Ni2Pt2Si3Ge (Pm): transverse strain controlled by strain along [100] under uniaxial stress

For Ni2Pt2Si3Ge (Pm), the strain along [100] under uniaxial stress is sought at which the transverse strain comes to −0.8 % (within 0.1 %). The runs use PET-OMat-S in UPET. Runs are possible only at the following settings: -2, -1, +1 and +2 %.

The search starts at −2 %, which gives 0.8 %. So far the value is too high, and a crystal that is stretched in one direction usually shrinks across it. Hence the next run uses −1 %. Result: 0.4 %.

The last two runs give a linear estimate of about +2.0 %. At +2 %, the nearest available setting, the result is −0.8 %. That is within the tolerance. The search stops here, after three runs.